Candidate by candidate, rSCAN calculations in VASP test 10 crystals of two elements for a minimum direct gap within 0.2 eV of 2.6 eV. Before these calculations, PBEsol relaxes the crystal structures.

For each candidate, the table lists the mean atomic mass, which is known beforehand.

```
candidate         mean atomic mass (u)
SiC (wurtzite)                    20.0
Si3N4 (I-43d)                     20.0
Sc2O3 (R-3c)                      27.6
LuCl3 (P6_3/m)                    70.3
AgCl (rock salt)                  71.7
ZrO2 (rutile)                     41.1
SiO2 (P3_221)                     20.0
SiO2 (P3_121)                     20.0
RuSi (P2_13)                      64.6
GeC (Pnnm)                        42.3
```

Among crystals of two elements, a higher mean atomic mass mostly goes with a smaller minimum direct gap, according to earlier results. The search uses this to pick its next candidate.

First up is ZrO2, yielding 4.1 eV. That is too high, so we pick a crystal with a higher mean atomic mass: RuSi, with 64.6 u. It gives 0.4 eV. Since the value lies below the target, we choose GeC for its lower mean atomic mass, 42.3 u. Its result is 1.4 eV. After three runs, the search ends without a match. The results so far and the rule that guides the search put the mean atomic mass of the wanted crystal between 41.1 u and 42.3 u, yet none of the untried candidates falls in that range. The closest result belongs to GeC, at 1.4 eV.